My target is a density of 5.521 g/cm³ for ScInCu2O4 (C2/m), with a tolerance of 0.004 g/cm³. I vary the strain along [001] under uniaxial stress and calculate each setting with PBEsol in VASP. I can only run calculations at the following settings: 0, +1, +2 and +3 %.

I started at +3 %, which gives 5.437 g/cm³. The value so far was too low. Since stretching a crystal usually lowers its density, I moved to +2 %, on the side this points to, and obtained 5.465 g/cm³.

Fitting a line to the last two runs puts the target at about 0.0 %, so I went to 0 % as the nearest setting. It gives 5.521 g/cm³. This meets the target within the tolerance, so I concluded the search after three runs.

Below is the full list of my runs up to this point, given in the order I ran them.

```
strain (%)  density (g/cm³)
3                     5.437
2                     5.465
0                     5.521
```